Calculations with PBEsol, performed in Quantum ESPRESSO 7.5, were used to establish at which pressure the density of SrO (rock salt) came to 5.53 g/cm³ within a tolerance of 0.03 g/cm³. Runs were possible only at the following settings: 0, 3, 6, 9 and 12 GPa.

A first calculation was carried out at 0 GPa and gave 5.12 g/cm³. The current value was too low, and because pressure raises the density, the search turned to the side this implied. At 6 GPa the result was 5.41 g/cm³. A linear estimate from the last two runs placed the target near 8.5 GPa. The run was made at the closest available setting, 9 GPa, and gave 5.54 g/cm³. The value was within the tolerance, so the search concluded after three runs.